**Screening crystals that contain silver for a chosen electronic permittivity**

Among 11 crystals that contain silver, we look for an electronic permittivity of 6.176 within 0.100. Candidates are run one after another, with PBEsol in VASP 6.6.1.

Here is the band gap of each candidate, taken from earlier calculations.

\begin{tabular}{lrr}
\hline
candidate & structure & band gap (eV) \\
\hline
KAgO2 & Cmcm & 1.05 \\
Cs2LiAgCl4 & P4mm & 2.53 \\
NaAgCl2 & R3m & 1.94 \\
AlAgSeS & I2\_12\_12\_1 & 1.48 \\
ZnAlCdAgS4 & I-4 & 1.50 \\
CsAg2PS4 & I-42m & 1.15 \\
K2LaAgCl6 & Fm-3m & 3.10 \\
NaAg2PS4 & I-42m & 1.52 \\
CuAg2Se3C3N3 & Cm & 1.66 \\
K2AgCl3 & P-3m1 & 2.70 \\
AgAsO2 & C2 & 2.27 \\
\hline
\end{tabular}

Earlier results for crystals that contain silver show that a larger band gap mostly goes with a lower electronic permittivity. This guides the choice.

We calculate Cs2LiAgCl4 first and get 3.036. The value is below the target. We move to a smaller band gap and try CsAg2PS4 (1.15 eV), which gives 6.328. Above target. AlAgSeS has a larger band gap, 1.48 eV, and gives 6.709. AlAgSeS does not follow the rule of thumb and lands further off. The band gap is not the whole story. We go on. Since the result is too high, the next candidate has a larger band gap: CuAg2Se3C3N3, at 1.66 eV, giving 4.299. Fitting a straight line to the last two results points to about 1.52 eV in band gap. Among those left, NaAg2PS4 is nearest with 1.52 eV. Its result is 6.175. NaAg2PS4 meets the target with 6.175. The search took five runs.